**Searching among crystals of space group C2/m that contain ruthenium for a crystal with a given mean nearest-neighbour distance**

Question: which of these 15 crystals of space group C2/m that contain ruthenium reaches a mean nearest-neighbour distance of 2.688 Å, within 0.030 Å? I answer it by calculating candidates one by one with r2SCAN in VASP 6.6.1.

Below is the mean atomic mass of every candidate, known before the search.

<table>
<tr><th>candidate</th><th>mean atomic mass (u)</th></tr>
<tr><td>ZrRu3N4</td><td>56</td></tr>
<tr><td>IrRu3O8</td><td>52</td></tr>
<tr><td>Ca2LuRuO6</td><td>45</td></tr>
<tr><td>TiRuBi2O6</td><td>66</td></tr>
<tr><td>HfRu3N4</td><td>67</td></tr>
<tr><td>RhRu5</td><td>101</td></tr>
<tr><td>Ca2LaRuO6</td><td>42</td></tr>
<tr><td>Ru2Mo</td><td>99</td></tr>
<tr><td>Sr2ScRuO6</td><td>42</td></tr>
<tr><td>Ru2W3Si10</td><td>69</td></tr>
<tr><td>IrRu</td><td>147</td></tr>
<tr><td>CoNiRu</td><td>73</td></tr>
<tr><td>Ta5NbRu6</td><td>134</td></tr>
<tr><td>RuSe4</td><td>83</td></tr>
<tr><td>Al3NiPtRu</td><td>73</td></tr>
</table>

Among crystals of space group C2/m that contain ruthenium, a higher mean atomic mass has mostly gone with a larger mean nearest-neighbour distance in earlier results, and this guides my choice. For ZrRu3N4, my first candidate, I obtain 2.118 Å. To bring the value up I need a higher mean atomic mass, so I calculate Ta5NbRu6 (134 u) and find 2.703 Å. This is the crystal I was looking for, found after two runs.